A maximum zone-centre phonon frequency without LO shift of 716.5 cm⁻¹, within 10.0 cm⁻¹, is sought among 9 crystals of four elements. The maximum zone-centre phonon frequency without LO shift of each candidate is obtained separately from a PBEsol calculation in the unnamed plane-wave code. The following table gives, for each candidate, the volume per atom obtained in earlier calculations.

| candidate | volume per atom (Å³) |
|---|---|
| AlGa2AsN4 (P-4m2) | 12.08 |
| HfTaAlC (P-6m2) | 15.04 |
| ZrTi2Pb3O9 (P4/mmm) | 12.81 |
| Cs2LiLaF6 (Fm-3m) | 17.82 |
| Hf2WCN2 (P3m1) | 11.23 |
| HfTi2WSi4 (Pmm2) | 15.29 |
| Ba2RuSnO6 (P4/mmm) | 13.25 |
| Hf2AlPt2Sb (I-42d) | 20.19 |
| ZrTaCo4Si4 (Cmmm) | 12.75 |

Earlier results for crystals of four elements show that those with a larger volume per atom mostly have a lower maximum zone-centre phonon frequency without LO shift, and this guides the choice of candidates.

The calculation for ZrTi2Pb3O9, the first candidate, yields a maximum zone-centre phonon frequency without LO shift of 736.5 cm⁻¹. The value is too high, which points to a larger volume per atom. The next choice, Ba2RuSnO6 at 13.25 Å³, yields 723.1 cm⁻¹. This meets the target of 716.5 cm⁻¹ within the tolerance, so this crystal is the match, after two runs.